Which of 10 crystals of space group F-43m has a maximum zone-centre phonon frequency without LO shift of 1118.0 cm⁻¹, within 40.0 cm⁻¹? To answer this, the candidates are calculated one at a time with r2SCAN in VASP.

Earlier calculations give the mean nearest-neighbour distance for every candidate. They are listed below.

| candidate | mean nearest-neighbour distance (Å) |
|---|---|
| GeCO4 | 1.43 |
| HfSiO4 | 1.67 |
| Fe2PtPb | 2.75 |
| CuAgPdBi | 2.86 |
| InCu2Ag | 2.72 |
| SiPb6O8 | 2.00 |
| TaW2Mo | 2.77 |
| SiGeO4 | 1.62 |
| Si7GeC8 | 1.89 |
| TiSiO4 | 1.65 |

The choice is guided by earlier results. For crystals of space group F-43m, those with a larger mean nearest-neighbour distance mostly show a lower maximum zone-centre phonon frequency without LO shift.

The first calculation is for Si7GeC8. Its maximum zone-centre phonon frequency without LO shift is 839.3 cm⁻¹. The value is too low. So the search moves to a smaller mean nearest-neighbour distance. The next candidate is TiSiO4 (1.65 Å), which gives 1097.5 cm⁻¹. That matches the target. No further crystal needs to be checked.